**Adjustment of pressure to reach the required lattice parameter c of TiTaVGe3 (Imm2)**

The objective was a lattice parameter c of 10.68 Å (tolerance 0.02 Å) for TiTaVGe3 (Imm2), adjusted through the pressure. Runs were done in CP2K 2026.2 with optB88-vdW. Runs were restricted to 0, 5, 10 and 15 GPa.

The starting point was 5 GPa. The result was 10.81 Å. It was known that pressure usually shortens the lattice parameters. As the current value was too high, the search moved to 15 GPa, which gave 10.57 Å.

The last two runs, joined by a straight line, indicated about 10.4 GPa. At 10 GPa, the closest available, the result was 10.68 Å. The tolerance was met, and the search ended here.

The runs described above are listed below in the order in which they were carried out.

| pressure (GPa) | c (Å) |
|---|---|
| 5 | 10.81 |
| 15 | 10.57 |
| 10 | 10.68 |